The question here is which biaxial strain in the (001) plane gives W3MoSi7Ge (Cm) a volume per atom of 13.97 Å³, within 0.05 Å³. We calculate the volume per atom with PBEsol, using VASP 6.6.1. Our runs are limited to the settings 0, +1.2, +2.4 and +3.6 %.

We start at 0 % and obtain 13.55 Å³.

So far the result is too low. We know that stretching a crystal usually gives it more volume. This points to +2.4 %, which yields 14.08 Å³.

The runs at 0 % and +2.4 % fall on opposite sides of the target. We try +1.2 % in between and get 13.81 Å³.

The search ends here without a setting that works. Between +1.2 % and +2.4 % the result crosses 13.97 Å³, but both values fall outside the tolerance. Of the two, +2.4 % comes closest with 14.08 Å³. A straight line between them hits the target at roughly +1.9 %.